Finding the thickness of a film with (10-10) faces that gives CdTe (wurtzite) a chosen band gap

The task here is to find the thickness of a film with (10-10) faces that brings the band gap of CdTe (wurtzite) to 1.63 eV, with a tolerance of 0.03 eV. The answer comes from calculations with r2SCAN+rVV10 using VASP. Before these calculations, the structures had been relaxed with another method, r2SCAN. Calculations are available only at the following settings: 4, 7.9, 11.9 and 15.8 Å.

The first run, at 7.9 Å, gives 1.77 eV.

The value is too high. Since one run cannot tell us in which direction to move, we try a second setting, 11.9 Å, and obtain 1.63 eV. The result lies within the tolerance, so no further runs are needed.